Among 11 crystals that contain copper, I searched for one whose transverse speed of sound is 2.813 km/s to within 0.050 km/s. Each candidate was calculated separately with SevenNet-0+D3(BJ) in SevenNet.

I start from the mean nearest-neighbour distance of the candidates, which earlier calculations have already determined. The values are listed below.

| candidate | mean nearest-neighbour distance (Å) |
|---|---|
| ScInCu2O4 (C2/m) | 1.92 |
| LiTa2CuO6 (R-3) | 1.99 |
| ScGaCu2O4 (P-3m1) | 1.90 |
| YIn2Cu3O6 (C2/m) | 1.93 |
| ScGaCu2O4 (C2/m) | 1.89 |
| ScAlCu2O4 (C2/m) | 1.88 |
| La2YCu3O6 (C2/m) | 1.96 |
| In2CuAgS4 (Ama2) | 2.35 |
| AlInCu2O4 (Imm2) | 1.90 |
| Y2Cu3BiO6 (C2/m) | 1.94 |
| CuInS2 (Ama2) | 2.32 |

I guide the choice by a trend seen in earlier results for crystals that contain copper: those with a larger mean nearest-neighbour distance mostly have a lower transverse speed of sound.

Starting candidate: YIn2Cu3O6, result 1.912 km/s.

The result is below the target. Next came ScAlCu2O4, with a smaller mean nearest-neighbour distance of 1.88 Å, which gave 3.356 km/s.

The result is above the target. Next came ScInCu2O4, with a larger mean nearest-neighbour distance of 1.92 Å, which gave 2.342 km/s.

To bring the value up, I picked ScGaCu2O4 (C2/m), with a smaller mean nearest-neighbour distance (1.89 Å), and got 2.794 km/s.

This is the crystal the search was meant to find, and no further candidates need checking.